The question was which of 10 crystals of three elements would reach an effective electron mass of 0.665 mₑ, to within 0.020 mₑ. To answer it, the effective electron mass was calculated for one candidate after another with AM05, using Quantum ESPRESSO 7.5. The crystal structures used here had been relaxed beforehand with PBEsol.

From earlier calculations, the minimum direct gap of every candidate was already known. These values are listed below.

```
candidate,minimum direct gap (eV)
K2PdC2 (P-3m1),1.430
LaCuO2 (R-3m),2.447
Zn4TeS3 (P3m1),0.305
NaLi5As2 (P3m1),1.180
Si3GeO8 (C2),4.844
HfSiO4 (P-6m2),4.977
LaY3O6 (P3m1),4.326
Li2CuBr3 (P-3m1),2.046
NaBBr4 (Cmcm),4.428
BeCd4Te5 (R3m),0.958
```

For crystals of three elements, earlier results had shown that a larger minimum direct gap mostly went with a larger effective electron mass. The next candidate was chosen with this in mind.

The first candidate was Si3GeO8, with a calculated effective electron mass of 0.608 mₑ.

Since the result was below the target, I moved to a larger minimum direct gap and took HfSiO4 (4.977 eV). This gave 0.657 mₑ.

This was the crystal that was being looked for, so the search ended.